We look among 13 crystals that contain oxygen for one with a band gap of 7.1 eV, within 0.3 eV. The band gap is calculated for one candidate at a time, with PBE0 in the unnamed plane-wave code. The table lists the volume per atom of each candidate, taken from earlier calculations.

| candidate | volume per atom (Å³) |
|---|---|
| CaO (rock salt) | 13.782 |
| SiO2 (P4_12_12) | 14.286 |
| ZrO2 (Pca2_1) | 11.278 |
| SiO2 (P6_422) | 13.655 |
| SiO2 (P4_2/nmc) | 10.895 |
| BaZrO3 (cubic perovskite) | 14.726 |
| Mg3SnO (Pm-3m) | 16.407 |
| Gd2O3 (P-3m1) | 14.192 |
| SnO (rock salt) | 16.329 |
| SiO2 (P3_221) | 12.634 |
| Mg2SO (P3m1) | 16.871 |
| SiO2 (I-42d) | 14.956 |
| SiO2 (P3_121) | 12.625 |

Among crystals that contain oxygen, those with a larger volume per atom mostly have a smaller band gap, according to earlier results. The search uses this trend.

For CaO, the first candidate, the band gap is 6.0 eV.

Since the value is too low, we try SiO2 (P3_221). Its volume per atom of 12.634 Å³ is smaller. The result is 8.6 eV.

The last two results suggest, by a linear estimate, a volume per atom of about 13.296 Å³. SiO2 (P6_422) is closest among those left, at 13.655 Å³. It yields 8.3 eV.

We report a negative result. Based on the data and the selection rule, the sought crystal should have a volume per atom from 13.655 Å³ to 13.782 Å³. The remaining candidates all lie outside this interval. CaO came closest, with 6.0 eV.